This search looked for the biaxial strain in the (001) plane that brought the density of TaNb3As2P2 (C2) to 8.034 g/cm³, with a tolerance of 0.030 g/cm³, using PET-OMat-S in UPET 0.3.1. Runs were possible only at the following settings: 0, +1.5, +3 and +4.5 %.

The first run, at 0 %, gave 8.216 g/cm³.

Because stretching a crystal usually lowers its density, a result that was too high indicated which side to search next. The workflow ran +1.5 % and obtained 8.030 g/cm³.

The tolerance was met at this point, and the search ended.